We look for a crystal with a band gap of 2.17 eV within 0.09 eV among 11 crystals of space group R3m. Each candidate gets its own PBEsol calculation in CP2K 2026.2. The structures come from a prior relaxation with r2SCAN. Each candidate comes with a known mean atomic mass, listed below.

```json
[
  {"candidate": "K2TaNbO6", "mean atomic mass (u)": 45},
  {"candidate": "BaTiO3", "mean atomic mass (u)": 47},
  {"candidate": "Al5B2N7", "mean atomic mass (u)": 18},
  {"candidate": "TaNb3VN5", "mean atomic mass (u)": 58},
  {"candidate": "AlInO3", "mean atomic mass (u)": 38},
  {"candidate": "CaInAsSe", "mean atomic mass (u)": 77},
  {"candidate": "Al4In3As6N", "mean atomic mass (u)": 65},
  {"candidate": "Al4GaSb2As3", "mean atomic mass (u)": 65},
  {"candidate": "AlGa2InP4", "mean atomic mass (u)": 51},
  {"candidate": "Sc3In2N5", "mean atomic mass (u)": 43},
  {"candidate": "Ga4CdBi4S", "mean atomic mass (u)": 126}
]
```

We let earlier results guide the choice: for crystals of space group R3m, the band gap is mostly smaller where the mean atomic mass is higher. The first candidate is Al4GaSb2As3, and its band gap comes out as 0.00 eV. We need a lower mean atomic mass and take Al5B2N7, with 18 u. It returns 2.91 eV. A straight line through the last two results places the target at a mean atomic mass of about 30 u. Among the remaining candidates, AlInO3 comes nearest, with 38 u, and gives 2.09 eV. With this the target 2.17 eV is reached, and this crystal is our answer. The search uses three runs.